On the strain along [001] under uniaxial stress required for a chosen mean nearest-neighbour distance in MnPd (CsCl type)

The task is to determine the strain along [001] under uniaxial stress that brings the mean nearest-neighbour distance of MnPd (CsCl type) to 2.6475 Å ± 0.0007 Å, by calculations with PBEsol in VASP 6.6.1. No setting other than -2, -1, 0, +1 and +2 % is available for a run.

At 0 %, the starting point, the result is 2.6414 Å. This is too low, and one run does not show which direction to take. A second run at -2 % gives 2.6472 Å. The target was 2.6475 Å. This result is within the tolerance, so no further run is needed.